Volume per atom of BeCdHgTe3 (P3m1) as a function of strain along [1-100] under uniaxial stress

We determine, with PBE calculations in VASP, the strain along [1-100] under uniaxial stress that brings the volume per atom of BeCdHgTe3 (P3m1) to 31.948 Å³ within 0.020 Å³. The available settings are limited to -1.5, -0.75, 0, +0.75 and +1.5 %.

The search begins at 0 %, with a result of 31.775 Å³. The value so far is too low. Since stretching a crystal usually gives it more volume, the next setting is +1.5 %, which gives 31.958 Å³. This meets the target of 31.948 Å³ within the tolerance, and no further runs are needed.